In this search, the setting that changes is the shear strain between [11-20] and [1-100], and the goal is a band gap of 5.630 eV for HC (P-3m1), within 0.010 eV. All runs use G0W0@PBE in ABINIT. The atomic positions and cell shapes come from an earlier relaxation with PBE+D3(BJ), a different method from the one used for the values themselves. Only the following settings can be computed: 0, +1.5, +3 and +4.5 %.

At 0 %, the starting point, the result is 5.727 eV.

The first run already used a setting at one end of the available range, and its result came out too high. That leaves only settings on one side to try, so the next run uses +1.5 %. It gives 5.660 eV.

The direction was right and the step too small. At +4.5 %, further along, the result is 5.513 eV.

The target lies between the results at +1.5 % and +4.5 %, so the next run is at +3 %, between the two. It gives 5.589 eV.

The target of 5.630 eV lies between the results for +1.5 % and +3 %, two neighbouring settings, but neither of them comes within the tolerance. The closer of the two is +1.5 %, with 5.660 eV. A straight line drawn between the two results would reach the target at about +2.1 %.